The film height of NbWS4 (single layer) as a function of biaxial strain in its plane

At which biaxial strain in its plane does NbWS4 (single layer) reach a film height of 3.12 Å, within 0.01 Å? We answer this with GFN1-xTB calculations in tblite 0.8.0. Runs can only be done at 0, +1, +2 and +4 %.

Starting at +1 %, the calculation yields 3.14 Å. The value is above the target. With only one point, the direction is unclear, so we try +4 % and get 3.06 Å. Drawing a straight line through the last two points puts the target near +1.8 %. We run the closest available setting, +2 %, and get 3.12 Å. That is close enough to the target of 3.12 Å, and the search stops here.